**Finding the biaxial strain in the (100) plane at which Pb2SeS (P4/mmm) reaches a target volume per atom**

We want a volume per atom of 27.37 Å³ for Pb2SeS (P4/mmm), within 0.04 Å³. The setting to change is the biaxial strain in the (100) plane. All runs are PBEsol calculations in VASP. We can only run the calculation at -0.75, 0, +0.75 and +1.5 %. No other settings are available.

At 0 %, the first run gives 27.10 Å³. From physics we know that stretching a crystal usually gives it more volume. The current value is too low, so we move to +1.5 %. The result is 27.60 Å³. We draw a straight line through the last two results. It meets the target near +0.81 %. We run at +0.75 %, the closest setting, and get 27.35 Å³. The value matches 27.37 Å³ within the tolerance, and no further run is needed.